## Finding the thickness of a film with (11-20) faces that gives AlGaInAs3 (P3m1) the wanted ionisation energy

We want to know at what thickness of a film with (11-20) faces the ionisation energy of AlGaInAs3 (P3m1) comes to 5.538 eV, give or take 0.008 eV. To find out, we run HSE06 in VASP 6.6.1. Before running these calculations, we relaxed all structures with PBE. The available settings are 4.2, 6.2, 8.3 and 10.4 Å. Nothing in between can be computed.

Our starting point is 10.4 Å, with a result of 5.464 eV. The first run, at the outermost setting, gave a value that is too low. With that, the search can only move in one direction. Next comes 8.3 Å, with a result of 5.516 eV. Since the last step went the right way without reaching the target, we try 6.2 Å, further on, which gives 5.535 eV. The result lies within the tolerance, which completes the search.